The question here is simple: which biaxial strain in its plane gives GaIn2Se4 (single layer) a mean nearest-neighbour distance of 2.6302 Å, to within 0.0007 Å? We answer it step by step with SevenNet-l3i5 calculations in SevenNet. Runs are possible at -1.5, 0, +1.5 and +3 %, and at no other settings in between or beyond these.

Our first calculation is at 0 %. The result is 2.6207 Å.

With the value currently too low, we can use the fact that stretching a crystal usually moves its atoms apart. This points us to +3 %, which gives 2.6306 Å.

This is within the tolerance, so the search ends here.

An interpolation between the runs suggests that exactly 2.6302 Å lies at about +2.88 %.